The task here is to find the biaxial strain in the (001) plane at which the volume per atom of TiNbMoN3 (Amm2) comes to 10.31 Å³, within 0.02 Å³. We answer it by calculation with r2SCAN in VASP 6.6.1. We are restricted to the settings -1.6, -0.8, 0, +0.8 and +1.6 %, since these are the only ones for which calculations can be run.

Starting at 0 %, we find 10.19 Å³. The value so far is too low. Since stretching a crystal usually gives it more volume, the next setting lies on the side that corrects this, and it is +0.8 %. It gives 10.32 Å³. With this result inside the tolerance, the search is complete. It took two runs.